Finding the strain along [100] under uniaxial stress at which Ge7SnSe8 (Cm) has a given band gap

Exercise: at which strain along [100] under uniaxial stress does the band gap of Ge7SnSe8 (Cm) reach 0.822 eV, within 0.009 eV? We answer this with calculations using rev-vdW-DF2 in Quantum ESPRESSO. The runs can be done at -1, 0, +1 and +2 %. No other settings are possible.

The first run is at 0 %. It gives 0.694 eV. Too low. With one point we cannot tell which way to move. So we try -1 %. The result is 0.645 eV. Draw a straight line through the last two results. It meets the target near +2.6 %. We run at +2 %, the closest setting. The result is 0.818 eV. This meets the target of 0.822 eV within the tolerance. The search took three runs.